### Tuning the lattice parameter a of LiBi (P4/mmm) by pressure

The aim is the pressure that brings the lattice parameter a of LiBi (P4/mmm) to 3.31 Å within 0.01 Å. The calculations use r2SCAN in VASP 6.6.1. Calculations are available only at 0, 1, 2 and 4 GPa.

Starting at 0 GPa, we obtain 3.35 Å. It is known that pressure usually shortens the lattice parameters. As the result was too high, the search moved to 1 GPa and obtained 3.33 Å.

A straight line through the two most recent points meets the target near 2.0 GPa. The run at 2 GPa, the nearest possible setting, yields 3.31 Å. The target of 3.31 Å is thus met within the tolerance, and the search stops here.

The table below lists every run described above, in chronological order.

```
pressure (GPa)  a (Å)
0                3.35
1                3.33
2                3.31
```